Search over biaxial strain in the plane normal to [001] for a chosen volume per atom of LiCl (rock salt)

At what biaxial strain in the plane normal to [001] does the volume per atom of LiCl (rock salt) come to 17.17 Å³ within 0.04 Å³? I determined this with PBE calculations in the unnamed plane-wave code. The available runs cover -3, -2.5, -2, -1.5, -1, -0.5, 0, +0.5, +1, +2 and +3 % and nothing in between.

The run at 0 % comes out at 17.08 Å³.

At this point the value was too low, and it is known that stretching a crystal usually gives it more volume. Following that, I tried +3 %, which gave 17.70 Å³.

By a linear estimate from the last two runs, the target lies near +0.44 %. I run the closest available setting, +0.5 %, and get 17.18 Å³.

That is within the tolerance, so I ended the search here after three runs.